Sought is the pressure that brings the Fermi velocity of NiAs (NiAs type) to 5.94 ×10⁵ m/s, to within 0.02 ×10⁵ m/s, as calculated with PBEsol in Quantum ESPRESSO. Runs can be done only at 0, 2.5, 5, 7.5 and 10 GPa.

To begin, 2.5 GPa is tried, giving 5.82 ×10⁵ m/s.
Since the value is too low and a single run gives no direction, a second run follows at 7.5 GPa, with 6.00 ×10⁵ m/s.
From the last two runs, a linear estimate gives about 5.8 GPa. Of the settings available, 5 GPa is nearest: 5.91 ×10⁵ m/s.
Conclusion: no setting meets the target. 5 GPa and 7.5 GPa are neighbours, and the target of 5.94 ×10⁵ m/s falls between their results without either coming within the tolerance. Closest is 5 GPa at 5.91 ×10⁵ m/s, and linear interpolation puts the target near 5.8 GPa.